Finding the biaxial strain in the (001) plane at which Sr3Ru2O7 (I4/mmm) reaches a target in-plane stress

The task is set for Sr3Ru2O7 (I4/mmm). At which biaxial strain in the (001) plane does its in-plane stress come to -4.42 GPa, within 0.80 GPa? Calculations with r2SCAN in VASP 6.6.1 are used to answer this. Only the settings -2.4, -1.2, +1.2 and +2.4 % are available for runs.

The search is started at +2.4 %. The result is 6.94 GPa. -1.2 % is chosen next. The reason is that the current value is too high and more stretching needs more tensile stress. The run at -1.2 % gives -4.28 GPa. The target of -4.42 GPa is therefore reached within the tolerance. The search stops here.